At what biaxial strain in the (11-20) plane does the density of YSc3O6 (R3) reach 4.216 g/cm³, to within 0.010 g/cm³? We answer this with calculations using PET-OMat-S in UPET. The settings at which a run can be made are 0, +1.5, +3 and +4.5 %, and none besides.

The first run, at +4.5 %, gives 4.023 g/cm³. It is known that stretching a crystal usually lowers its density. With the present result too low, that points us towards +1.5 %, and the calculation there gives 4.150 g/cm³. From a linear estimate, about -0.1 % should hit the target. The closest available setting is 0 %, and its result is 4.222 g/cm³. This meets the target of 4.216 g/cm³ within the tolerance, and the search ends after three runs.